To find out which biaxial strain in the (111) plane brought the in-plane stress of Li2O (antifluorite) to 1.4 GPa (within 0.3 GPa), I did a series of calculations in MACE 0.3.16 with MACE-MPA-0+D3(BJ). Runs were possible at -1.6, -0.8, +0.8 and +1.6 % and at no other settings.

The starting point was -0.8 %, and the run there gave -1.5 GPa. With the result too low, I used the fact that more stretching needs more tensile stress to pick the side of the next step. +0.8 % gave 1.4 GPa. That matched the target of 1.4 GPa within the tolerance, so I stopped.